**Screening films with (100) faces for a target ionisation energy**

This memo tracks a search over 13 films with (100) faces. Target ionisation energy: 7.20 eV, within 0.10 eV. Runs use PBE in CP2K 2026.2, one crystal at a time. The crystal structures were relaxed beforehand with PBEsol. The candidates and their band gap, as found in earlier calculations, are as follows.

```
candidate       crystal structure             film  band gap (eV)
In5P3N2(100)                 Imm2            3.9 Å            1.6
SiGe2Sn(100)               Pmn2_1  8.2 Å, H-capped            1.1
Sn4PbSe5(100)              I4/mmm            4.2 Å            1.2
TaBiTe4(100)               Pmn2_1            5.8 Å            0.3
Ga3Sb2As(100)               I-4m2           10.6 Å            0.4
TiO2(100)                    Pbcn           11.3 Å            2.5
SnSiO4(100)                Pmn2_1            5.9 Å            1.4
AlIn2SbP2(100)               Imm2           10.5 Å            0.7
GaIn2As3(100)                Imm2            6.3 Å            0.4
ZrHfSe4(100)                I-4m2            5.3 Å            0.8
Al2In2S5O(100)                 C2           18.1 Å            0.9
TiSnO4(100)                 I-4m2            5.8 Å            2.1
Al4GaAs5(100)                 I-4           13.5 Å            0.6
```

For films with (100) faces, earlier results show a trend: those with a larger band gap mostly have a higher ionisation energy. The search uses this. Start: ZrHfSe4(100), with an ionisation energy of 5.89 eV. Too low. We choose TiSnO4(100), with a larger band gap of 2.1 eV. It gives 6.34 eV. Below target. Next candidate: TiO2(100), whose band gap is larger at 2.5 eV. Result: 7.73 eV. The search ends here without a match. The expected band gap lies between 2.1 eV and 2.5 eV. This follows from the data collected and the rule used to pick candidates. The untried candidates all lie outside this range. TiO2(100) came closest, with 7.73 eV.